How the pressure controls the entropy at 298 K of ScSb (rock salt)

Our question concerns ScSb (rock salt): what pressure brings its entropy at 298 K to 34.97 J/(K·mol of atoms), give or take 0.10 J/(K·mol of atoms)? To find out, we run PET-OMAD-S calculations in UPET. Only 0, 1.5, 3 and 4.5 GPa are available as settings for the runs, and any answer must be chosen from among them.

Our first run is at 0 GPa, and it comes out at 35.70 J/(K·mol of atoms).

Since the first run already sat at an end of the range and came out too high, the search can only move the other way. 3 GPa gives 34.36 J/(K·mol of atoms).

A straight line through the last two runs reaches the target at about 1.6 GPa. The nearest available setting is 1.5 GPa, and it gives 35.00 J/(K·mol of atoms).

The result is within the accepted tolerance, so we can stop.